This entry tracks a search for the biaxial strain in the (0001) plane that brings the volume per atom of LiTi2BiO6 (R3) to 12.151 Å³, within 0.030 Å³, using SevenNet-0 calculations in SevenNet 0.13.0. Bear in mind that we can only look at -2, -1, 0, +1 and +2 %, since those are the settings for which runs can be done here.

At 0 %, the starting point, the result is 11.793 Å³. The value so far is too low. Since stretching a crystal usually gives it more volume, the next setting to try is +2 %, which gives 12.158 Å³.

That is close enough to the target of 12.151 Å³, and the search ends. An interpolation between the runs puts the point where the value equals 12.151 Å³ at about +1.96 %.